**Finding the biaxial strain in the (0001) plane that gives Sr3HfTi2O9 (P-3m1) a set strain normal to the plane**

The biaxial strain in the (0001) plane is sought at which the strain normal to the plane of Sr3HfTi2O9 (P-3m1) comes to −2.1 % (tolerance 0.2 %). Method: PBEsol in GPAW. Runs are possible only at -3, -1.5, +1.5 and +3 %.

At +1.5 %: −1.1 %. A crystal that is stretched in a plane usually gets thinner across it. With the value too high, the search moves to +3 %, which gives −2.1 %. This matches −2.1 % within the tolerance. The search ends after two runs.